# Finding a crystal with a chosen elastic constant C33 among crystals that contain indium

This search covers 10 crystals that contain indium. The goal is an elastic constant C33 of 361.4 GPa, within 10.0 GPa. Candidates are calculated one at a time with PET-OMAD-S+D3(BJ) in UPET 0.3.1.

The formation energy of each candidate was calculated earlier. The next table gives these values.

```
candidate    structure  formation energy (eV/atom)
Ga3In2P5           R3m                     -0.2548
In5BiSb4           R3m                      0.0383
Al2GaIn2N5         R3m                     -0.6852
In5SbAs2P2       I-4m2                     -0.0925
Al4InP5            R3m                     -0.4243
Ga4InP5          I-4m2                     -0.3191
Al4In3As4P3        R3m                     -0.2635
YInB2N4            R3m                      0.1582
YSc2InN4         I-4m2                     -1.5398
AlGaInP3          P3m1                     -0.3294
```

Among crystals that contain indium, a higher formation energy mostly goes with a lower elastic constant C33. This is known from earlier results. It guides the choice of candidates.

First comes Al4InP5. The calculated elastic constant C33 is 156.3 GPa.

This is too low. So we pick a crystal with a lower formation energy: YSc2InN4, with -1.5398 eV/atom. It gives 361.0 GPa.

This is the crystal we were looking for. The search stops here.